Among 9 crystals of space group I-4m2, we look for one with a maximum zone-centre phonon frequency without LO shift of 243 cm⁻¹ within 6 cm⁻¹. PET-OMAD-S calculations in UPET handle one candidate after the other.

The following table gives the known mean atomic mass for all candidates.

```
candidate,mean atomic mass (u)
Ga3AsN2,52
Ga2InP3,58
Cd7Se2S5,79
AlGa2P3,43
AlGa2Sb3,89
BaMgAgGe2,83
Al2Ga2InAs5,68
AlGa2As3,65
GaIn2P3,65
```

In earlier results, crystals of space group I-4m2 whose mean atomic mass is higher mostly show a maximum zone-centre phonon frequency without LO shift that is lower. The choice of candidates relies on this. AlGa2As3 comes first and gives a maximum zone-centre phonon frequency without LO shift of 364 cm⁻¹. To bring the value down, the next candidate is BaMgAgGe2, with a higher mean atomic mass of 83 u. It gives 244 cm⁻¹. This crystal meets the target, and the search ends.